## Searching over biaxial strain in the (110) plane for a target Drude plasma energy in Al2Pt (antifluorite)

For Al2Pt (antifluorite), we look for the biaxial strain in the (110) plane that gives a Drude plasma energy of 7.89 eV (within 0.01 eV). Calculations with PBEsol in the unnamed plane-wave code will tell us. Keep in mind that we cannot pick any setting we like. Runs exist for 0, +0.8, +1.6 and +2.4 % and nothing else.

We start at 0 %. The result is 8.00 eV. The first run sat at the edge of the available settings. Its result was too high, so every remaining candidate lies on one side. We try +1.6 % and get 7.95 eV.

We are closer, yet not there. Going further, to +2.4 %, we get 7.89 eV. This is within the tolerance, and the search ends. In total we made three runs.